**Finding the share of Rh replaced by Co that gives Rh (fcc) a prescribed volume per atom**

The question to be answered is at which share of Rh replaced by Co the volume per atom of Rh (fcc) reaches 10.8 Å³, within 0.2 Å³. It is answered by calculations with PBE in VASP. Calculations can be carried out at the following settings only: 0, 25, 50, 75 and 100 %.

A first run is made at 0 %, and a value of 14.0 Å³ is obtained. The first run was made at the extreme setting, and the value obtained is too high. Only settings on one side remain, so 50 % is taken next. It gives 12.7 Å³.

The target has been approached but not reached. Continuing in the same direction, 75 % is chosen, and 11.9 Å³ is obtained. A further step in the same direction is needed. At 100 %, the calculation gives 10.9 Å³. This is within the tolerance, and the search is ended.